The target is a band gap of 2.617 eV for HfSi4GeN8 (Pm), with an accepted deviation of 0.005 eV. The required strain along [010] under uniaxial stress is found from a series of PBEsol calculations in VASP 6.6.1. The available settings are limited to 0, +0.75, +1.5 and +2.25 %, and no runs are possible at other values.

The search is started at 0 %, where 2.719 eV is found. With the first run made at a limit of the range and its value too high, settings on only one side are left for consideration. +0.75 % is selected next. The result is 2.703 eV. The value moved toward the target without reaching it. The setting is therefore advanced further, to +2.25 %, where 2.620 eV is obtained. With this result inside the tolerance, the search is complete after three runs.

For reference, all runs are tabulated below in order of execution.

```
strain (%)  band gap (eV)
0                   2.719
0.75                2.703
2.25                2.620
```